Take InS (single layer). We change its biaxial strain in its plane until the minimum direct gap is 2.519 eV, within 0.009 eV. The calculations are rSCAN, done in VASP 6.6.1. The catch is that runs exist for -1, -0.5, 0, +0.5 and +1 % and for nothing in between.

Start with 0 %. The value comes out at 2.604 eV. The result is too high. We need a second point to see the trend. At +1 % we get 2.513 eV. That result falls inside the tolerance. The search ends here, with two runs in total.